The target is a c-axis lattice thermal conductivity at 300 K of 36 W/(m K), with a tolerance of 2 W/(m K), and the candidates are 10 crystals of space group P-4m2. Their c-axis lattice thermal conductivity at 300 K is calculated one by one with PBEsol in Quantum ESPRESSO 7.5. For each candidate, the Debye temperature is already known from earlier calculations. These values are listed below.

| candidate | elastic Debye temperature (K) |
|---|---|
| Zn2TeS | 269.91 |
| HfSnC2 | 320.29 |
| MgCdTe2 | 168.23 |
| ScGaN2 | 477.05 |
| Cd2SeS | 197.77 |
| ZnBeS2 | 476.48 |
| YGaN2 | 341.74 |
| Cd2TeS | 179.76 |
| AlBAs2 | 476.53 |
| ScAlN2 | 603.72 |

For crystals of space group P-4m2, it is known from earlier results that the Debye temperature and the c-axis lattice thermal conductivity at 300 K mostly rise together: those with a higher Debye temperature tend to have a higher c-axis lattice thermal conductivity at 300 K. This served as a guide in choosing.

1. As a starting point, AlBAs2 is calculated, giving a c-axis lattice thermal conductivity at 300 K of 65 W/(m K).
2. The value exceeds the target, and the search therefore moves to a lower Debye temperature. For HfSnC2, with a Debye temperature of 320.29 K, the result is 46 W/(m K).
3. A straight line through the last two results puts the target at a Debye temperature of about 238.06 K. Of the remaining candidates, Zn2TeS comes nearest, with 269.91 K, and it gives 11 W/(m K).

At this point the search comes to an end without a match. Taken together, the results so far and the rule that guided the search place the wanted crystal at a Debye temperature between 269.91 K and 320.29 K, yet none of the candidates not yet tried falls in that interval. The closest result was that of HfSnC2, at 46 W/(m K).